The question is at which pressure the density of Al3Co2CuW2 (Pmmm) reaches 10.12 g/cm³, within 0.03 g/cm³. Calculations with PET-MAD-S 1.6 in UPET provide the answer. Calculations are available only at 0, 4, 8 and 12 GPa, so the search is confined to these settings.

The value obtained at 0 GPa, the starting point, is 9.91 g/cm³.

It is known that pressure raises the density. As the result so far was too low, the search continued with 4 GPa, yielding 10.11 g/cm³. After two runs, the setting 4 GPa gives 10.11 g/cm³, which satisfies the target.